This search covers 11 crystals of space group C2. It looks for a formation energy of -1.3644 eV/atom, within 0.1000 eV/atom. Each run is a PBE calculation in SIESTA for a single candidate.

Known values of the volume per atom from earlier calculations are listed for all candidates.

```
candidate    volume per atom (Å³)
Cu4SiCS6                   18.351
Al2GaIn2As5                26.201
TaGaAs                     16.718
Y4N3F3                     16.158
Ti7CrCN3                   12.580
InAgTeS                    30.336
Na4IrRuO6                  11.644
Si2SnSe6                   28.613
Si3C                       15.348
Ge2SnO6                    15.269
YScSi2O7                   12.412
```

Guide for the search: earlier results for crystals of space group C2. In these, the formation energy is mostly higher where the volume per atom is larger. Si2SnSe6 is calculated first. It gives -0.3090 eV/atom. The value lies above the target. So the next candidate should have a smaller volume per atom. Cu4SiCS6 is chosen, at 18.351 Å³. Its result is -0.1399 eV/atom. Against expectation, Cu4SiCS6 moved the result away from the target. The volume per atom does not explain everything. Since the value is too high, Na4IrRuO6 follows. Its volume per atom of 11.644 Å³ is smaller. The calculation gives -1.3498 eV/atom. This is the crystal looked for. The search concludes.